This workflow searches 13 crystals that contain germanium for an elastic constant C33 of 68 GPa, accepting results within 10 GPa. Each candidate is calculated in turn with optB88-vdW in CP2K. The candidates and their mean nearest-neighbour distance, as found in earlier calculations, are as follows.

```
candidate   structure  mean nearest-neighbour distance (Å)
Y2Ge2Te5        P-3m1                                 3.03
HfGeN2           R-3m                                 2.29
GeSnN2           R-3m                                 2.34
GeSb2Te2S2        R3m                                 2.86
ZnGeP2          I-42d                                 2.38
SiGe             R-3m                                 2.40
CdGeAs2         I-42d                                 2.55
Ge3I5Br          P3m1                                 3.03
GeIBr            P3m1                                 2.94
GeSn2Te2Se      P-3m1                                 3.08
Ge3I4Br2        P-3m1                                 3.01
Al2Ge2Te5       P-3m1                                 2.90
ZrGeN2           R-3m                                 2.31
```

The choice of candidate is guided by earlier results for crystals that contain germanium: in these, the mean nearest-neighbour distance and elastic constant C33 mostly move in opposite directions, so a larger mean nearest-neighbour distance points to a lower elastic constant C33. The calculation for Y2Ge2Te5, the first candidate, yields an elastic constant C33 of 47 GPa. The result lies below the target. We therefore move to a smaller mean nearest-neighbour distance and try GeIBr (2.94 Å), which gives 24 GPa. Unexpectedly, GeIBr moves the result away from the target, indicating that more than the mean nearest-neighbour distance is at work. Further candidates are therefore calculated. Since the value is too low, Al2Ge2Te5 is tried next because of its smaller mean nearest-neighbour distance of 2.90 Å. Its result is 43 GPa. Since the value is too low, GeSb2Te2S2 is tried next because of its smaller mean nearest-neighbour distance of 2.86 Å. Its result is 52 GPa. Too low. The next choice is CdGeAs2, whose mean nearest-neighbour distance of 2.55 Å is smaller, and it yields 67 GPa. The value is close enough to 68 GPa, so this is the crystal required.